This run series determines the biaxial strain in the (100) plane at which the volume per atom of Zr2TaMoC4 (C2/m) reaches 12.24 Å³, within 0.05 Å³. Each run is a PET-OMat-S calculation in UPET 0.3.1. Only the settings -3, -1.5, 0, +1.5 and +3 % are available for runs.

The first run is at 0 %. It gives 11.80 Å³. The current value is too low. It is known that stretching a crystal usually gives it more volume. The search therefore moves to +3 %, which gives 12.25 Å³. The result matches the target of 12.24 Å³ within the tolerance. No further runs are needed.